## Screening crystals of four elements for a target elastic constant C13

Using the unnamed code with PBEsol, the elastic constant C13 is calculated for one of 8 crystals of four elements after another, until one comes within 8.0 GPa of 215.8 GPa. Earlier calculations already give the mean nearest-neighbour distance for every candidate, as listed here.

| candidate | structure | mean nearest-neighbour distance (Å) |
|---|---|---|
| Ta2W2CN3 | P3m1 | 2.1813 |
| ScTaMnCo | P4mm | 2.6053 |
| Zn2Cd2TeS3 | R3m | 2.4250 |
| Ga5SbAs3P | R3m | 2.4389 |
| ZrHfNbN3 | P3m1 | 2.2215 |
| Ba4Zr3SnO12 | P4/mmm | 2.2473 |
| Cs4GeSnCl12 | R-3m | 2.6575 |
| RbPb2AsBr2 | P-6m2 | 3.1595 |

As a guide, earlier results show that crystals of four elements with a larger mean nearest-neighbour distance mostly have a lower elastic constant C13. Starting with Cs4GeSnCl12, the calculation gives 6.2 GPa. To bring the value up, a crystal with a smaller mean nearest-neighbour distance is needed. Ta2W2CN3, with a mean nearest-neighbour distance of 2.1813 Å, gives 211.3 GPa. This is the crystal that was being looked for, so the search ends here.